Finding the pressure that gives Zn2SeS (R3m) a chosen lattice parameter c

The task: find the pressure at which Zn2SeS (R3m) has a lattice parameter c of 18.9723 Å, within 0.0100 Å. We calculate with SevenNet-l3i5+D3(BJ) in SevenNet. We treat the settings as a discrete list: 0, 1, 2 and 3 GPa. A run at any value outside this list is not possible.

A first calculation at 0 GPa gives 19.1405 Å.

The last value is too high, and pressure usually shortens the lattice parameters. So we step to 2 GPa, where the calculation returns 18.9709 Å.

That value lies close enough to the target, 18.9723 Å, and we stop after two runs.